At which share of Si replaced by Ge does MnSi (P2_13) have a net spin moment per atom of 1.196 μB, within 0.010 μB? This is determined with HSE06 calculations in the unnamed code. Geometries come from an earlier relaxation with PBEsol. Only the following settings are available for runs: 0, 25, 50, 75 and 100 %.

A first calculation at 75 % yields 1.257 μB. The value is above target. To find the direction, the next run is at 100 %: 1.353 μB.

The last two runs, joined by a straight line, meet the target at roughly 59 %. The next run is at 50 %: 1.198 μB. The target is met within the tolerance, which ends the search.